I looked for one of 16 crystals of three elements with a longitudinal speed of sound of 6.2 km/s within 0.2 km/s, calculating the candidates one by one with SevenNet-0 in SevenNet.

Here are the volumes per atom of the candidates, as known from previous calculations:

| candidate | volume per atom (Å³) |
|---|---|
| NiRuSn8 (I-4c2) | 23.30 |
| Fe2Ni5Rh (Pmmm) | 11.51 |
| Zn5PbTe6 (P3m1) | 31.87 |
| ThSbSe (P4/nmm) | 26.95 |
| Ga2SiO5 (Pnma) | 11.73 |
| Pd4Si3Ge (P2_1/m) | 15.28 |
| TiSiC2 (P6_3mc) | 11.60 |
| AlRu2Mo (P4/mmm) | 14.28 |
| BiSbO4 (P2_1/c) | 15.29 |
| TiMo2N (P6_3/mmc) | 13.14 |
| Si2PbN4 (I-42d) | 12.21 |
| MnHI (P6_3/mmc) | 25.71 |
| ZnGeAs2 (R3m) | 23.74 |
| TiSiO4 (C222_1) | 19.48 |
| CaMg3Te8 (R-3) | 31.43 |
| VMo7N8 (P3m1) | 10.11 |

Past results for crystals of three elements show the volume per atom and longitudinal speed of sound moving in opposite directions for the most part, with a larger volume per atom generally meaning a lower longitudinal speed of sound. That shaped the order of the search.

First up was NiRuSn8, at 3.2 km/s. With the result too low, I turned to VMo7N8, which has a smaller volume per atom (10.11 Å³), and obtained 7.8 km/s. Fitting a straight line to the last two results gives a volume per atom of 14.70 Å³ or so for the target. Among the rest, AlRu2Mo is closest at 14.28 Å³, and its value came to 5.8 km/s. A linear estimate based on the last two runs points to a volume per atom of about 13.45 Å³, so I took TiMo2N, whose volume per atom of 13.14 Å³ is the nearest remaining. It gave 6.1 km/s. So this is the crystal in question, and the search ended after four runs.